Calculations with r2SCAN+rVV10 in the unnamed code are used to find, among 9 crystals that contain tin, one with an effective hole mass of 1.697 mₑ within 0.060 mₑ. Each calculation treats a single candidate.

Values of the minimum direct gap are available for every candidate from prior calculations. They are given in the table.

```
candidate         minimum direct gap (eV)
MgZnSn2O6 (R3)                        2.8
La2SnPbO6 (R-3)                       3.1
NbSn2BiO6 (Amm2)                      2.7
CdSnO2 (P4mm)                         1.3
PtSn2Se3S3 (Cm)                       1.4
SrSnO2 (P4mm)                         1.7
Cs2Sn2O3 (R-3m)                       1.1
Ge4SnTe4Se (R3m)                      0.7
GeSnO3 (R32)                          0.5
```

For crystals that contain tin, previous calculations indicate that the effective hole mass is mostly larger where the minimum direct gap is larger. The candidates are selected on this basis. NbSn2BiO6 is calculated first and gives 0.760 mₑ. The result falls short of the target. The next candidate is therefore La2SnPbO6, whose minimum direct gap is larger at 3.1 eV. Its result is 1.674 mₑ. The crystal sought has thereby been found, after two runs in total.